# Finding the strain along the line at right angles to a shortest lattice vector under uniaxial stress at which HfSnSeS3 (single layer) reaches a given ionisation energy

Problem: find the strain along the line at right angles to a shortest lattice vector under uniaxial stress for which the ionisation energy of HfSnSeS3 (single layer) equals 6.50 eV within a tolerance of 0.01 eV. Calculations use PBE in CP2K. Consider only -1.6, -0.8, 0, +0.8 and +1.6 %, since runs at any other setting are not possible here.

At +1.6 %, the calculation yields 6.57 eV. At the outermost setting the value is too high. The remaining candidates all lie on one side, and the next is 0 %. This run gives 6.50 eV. This meets the target of 6.50 eV within the tolerance. The search ends after two runs.